Problem: at which strain along [1-100] under uniaxial stress does the volume per atom of TiMoN2 (P-6m2) reach 9.79 Å³, within 0.01 Å³? We answer this with PBE calculations in VASP. Calculations are available only at the following settings: -2.4, -1.2, 0, +1.2 and +2.4 %.

We begin at +1.2 % and obtain 9.88 Å³. The value so far is too high. Because stretching a crystal usually gives it more volume, the next setting should lie on the side this indicates, so we try 0 %. It gives 9.82 Å³. Moving further in the same direction, to -1.2 %, we obtain 9.77 Å³. Between the neighbouring settings -1.2 % and 0 % lies the target, 9.79 Å³, but neither result is within the tolerance. The search therefore ends without a match. The closest is -1.2 %, giving 9.77 Å³. Interpolating in a straight line gives about -0.7 %.

All of the runs discussed in the steps above are summarised in the table that follows, in the order they were made.

```
strain (%),volume per atom (Å³)
1.2,9.88
0,9.82
-1.2,9.77
```